**Setting the lattice parameter a of PbS (rock salt) by adjusting the pressure**

This section determines the pressure for which PbS (rock salt) attains a lattice parameter a of 5.8806 Å, to within 0.0090 Å, using PBE calculations in GPAW 26.7.0. For this question, the available settings are 0, 1.5, 3 and 4.5 GPa. Runs at any setting in between cannot be made.

The initial run is made at 0 GPa and gives 5.9997 Å. So far the value is too high. Since pressure usually shortens the lattice parameters, the next setting should lie on the side that corrects this, and 3 GPa was chosen. It gave 5.8993 Å.

The last step went in the right direction but not far enough, so the next run is made further on, at 4.5 GPa. It gives 5.8564 Å. The search ends without a setting that meets the target of 5.8806 Å. It lies between the results of 3 GPa and 4.5 GPa, two neighbouring settings, and neither is close enough. The nearer one is 3 GPa, which gives 5.8993 Å. Joining the two results by a straight line, one would expect to reach the target at about 3.7 GPa.

The runs discussed so far are summarised in the table below, which keeps the order in which they were performed.

| pressure (GPa) | a (Å) |
|---|---|
| 0 | 5.9997 |
| 3 | 5.8993 |
| 4.5 | 5.8564 |